Searching crystals that contain sulfur for a target maximum zone-centre phonon frequency without LO shift

This entry identifies which of 10 crystals that contain sulfur has a maximum zone-centre phonon frequency without LO shift of 440.12 cm⁻¹, within 5.00 cm⁻¹. It calculates the maximum zone-centre phonon frequency without LO shift for one candidate at a time with Stillinger-Weber in LAMMPS. Earlier calculations give the mean nearest-neighbour distance of each candidate, as the following table lists.

| candidate | mean nearest-neighbour distance (Å) |
|---|---|
| ZnCd4S5 (Imm2) | 2.455 |
| Cd4Te2SeS (Cm) | 2.643 |
| Zn3CdS4 (P3m1) | 2.355 |
| Zn7Te2Se2S3 (Imm2) | 2.432 |
| Zn6Se5S (Cm) | 2.420 |
| Hg5Se2S3 (Cm) | 2.555 |
| Zn5Hg3S8 (Pm) | 2.376 |
| Cd2Hg2Te2SeS (Pmm2) | 2.634 |
| Zn4Te2SeS (P3m1) | 2.475 |
| Zn3Cd3SeS5 (Cm) | 2.408 |

Earlier results for crystals that contain sulfur show that those with a larger mean nearest-neighbour distance mostly have a lower maximum zone-centre phonon frequency without LO shift. This guides the choice of candidates.

Zn3CdS4 comes first and gives 460.42 cm⁻¹.

Too high. A candidate with a larger mean nearest-neighbour distance follows, namely Zn3Cd3SeS5 at 2.408 Å, and yields 438.40 cm⁻¹.

This matches the target of 440.12 cm⁻¹, and the search ends after two runs.